A series of PBEsol calculations in the unnamed code was undertaken to establish the share of Te replaced by I at which the distance to the site's neighbours of PdTe2 (CdI2 type) lies within 0.002 Å of 2.779 Å. The runs are restricted to 0, 5.56, 8.33 and 16.67 %, and no other settings are available.

The initial run was made at 5.56 % and produced 2.766 Å.
The result lies below the target. Since one run alone does not indicate the direction of change, a further calculation was performed at 0 %. It gave 2.697 Å.
The last step went in the wrong direction, so the next run was made on the other side, at 8.33 %. It gave 2.774 Å.
The direction of the last step was correct, but its size was not sufficient. Proceeding further to 16.67 % gave 2.780 Å.
The tolerance is met, and the search is accordingly closed.

The runs described above are listed below in the order in which they were carried out.

| share replaced (%) | mean distance to neighbours (Å) |
|---|---|
| 5.56 | 2.766 |
| 0 | 2.697 |
| 8.33 | 2.774 |
| 16.67 | 2.780 |